We want to find the pressure at which Ti3WSi4 (Pmm2) attains a mean nearest-neighbour distance of 2.585 Å, to within 0.001 Å. This is done with a series of calculations using PBEsol in VASP. In answering it, we can draw only on calculations at 0, 2, 4, 6 and 8 GPa, the settings at which runs are possible.

At 0 GPa, the initial run gives a value of 2.612 Å. The result up to this point is too high. It is known that pressure usually brings the atoms closer together, so the setting has to be shifted accordingly, and with 4 GPa the calculation gives 2.598 Å. A linear estimate from the last two runs places the target at roughly 7.7 GPa, so the next run is at the nearest available setting, 8 GPa. It gives 2.585 Å. That is within the tolerance around the target of 2.585 Å, which brings the search to an end.

To close this part, the table below summarizes every run in the sequence in which it was carried out.

| pressure (GPa) | mean nearest-neighbour distance (Å) |
|---|---|
| 0 | 2.612 |
| 4 | 2.598 |
| 8 | 2.585 |